Our target is a basal-plane lattice thermal conductivity at 300 K of 100.3 W/(m K) for TiSiC2 (P3m1), within 0.3 W/(m K), and the setting to vary is the strain along [0001] under uniaxial stress. Each run is a PBEsol calculation in VASP. The choice is limited, as the calculations can be carried out only at -2, -1, +1 and +2 %.

We begin at -2 %, which yields 98.4 W/(m K).

The search began at an extreme setting, and the result came out too low. That leaves settings on one side only. Trying +1 % next gives 103.2 W/(m K).

A straight line through the last two runs reaches the target at about -0.8 %. The nearest available setting is -1 %, which gives 100.1 W/(m K).

That is within the tolerance, so the search stops here.